Finding the biaxial strain in the (0001) plane at which TaB2 (P6/mmm) reaches a target volume per atom

At which biaxial strain in the (0001) plane does the volume per atom of TaB2 (P6/mmm) reach 9.296 Å³, within 0.010 Å³? This section answers the question with PET-OMat-S calculations in UPET. Calculations are available only at -0.75, 0, +0.75 and +1.5 %.

A first calculation at 0 % yields 9.215 Å³. It is known that stretching a crystal usually gives it more volume. Given a result that is too low, the search continued with +1.5 %, which gave 9.373 Å³.

A linear estimate from the last two runs places the target near +0.77 %. The closest setting that can be used is +0.75 %, and it yields 9.294 Å³. This meets the target 9.296 Å³ within the tolerance, and no further run is needed.